### The heat capacity at 300 K of crystals of space group P4/mmm: locating a crystal with a wanted value

Among 10 crystals of space group P4/mmm, the one with a heat capacity at 300 K of 24.31 J/(K·mol of atoms) is to be found, to within 0.20 J/(K·mol of atoms). The candidates are calculated one at a time in VASP 6.6.1 with LDA. Before the search is started, the known values of volume per atom for the candidates are listed, taken from earlier calculations.

| candidate | volume per atom (Å³) |
|---|---|
| SrCaTe2 | 32.679 |
| TiAlN2 | 8.741 |
| MnFe | 9.833 |
| K2HCl | 25.876 |
| Sc2AsP | 18.493 |
| NiIrSi4 | 13.976 |
| Mg4SiGe | 20.624 |
| Ca2TeSe | 27.393 |
| CaLa | 34.964 |
| ScAlN2 | 9.728 |

The choice of candidates can be guided by earlier results for crystals of space group P4/mmm. In those, the heat capacity at 300 K was mostly higher when the volume per atom was larger. The calculation is first made for SrCaTe2, giving 24.75 J/(K·mol of atoms). The result lies above the target. For this reason Ca2TeSe is taken next, as its volume per atom is smaller (27.393 Å³). A value of 24.42 J/(K·mol of atoms) is obtained. Since the result is close enough to the target, 24.31 J/(K·mol of atoms), this crystal is taken as the answer.